## Which biaxial strain in the (001) plane gives the wanted band gap for Hf3TiO8 (Immm)

Target: a band gap of 2.490 eV for Hf3TiO8 (Immm), within 0.008 eV. The setting to vary is the biaxial strain in the (001) plane. All runs use PBEsol in VASP. Only 0, +0.75, +1.5 and +2.25 % can be used. Other settings are not available for runs.

The opening run uses 0 %. It yields 2.584 eV. The first run used the setting at one end of the range. Its value was too high. Only settings on one side remain. The next run uses +1.5 %. It gives 2.486 eV. This lies within the tolerance. The search took two runs. Interpolation between the runs puts exactly 2.490 eV at about +1.439 %.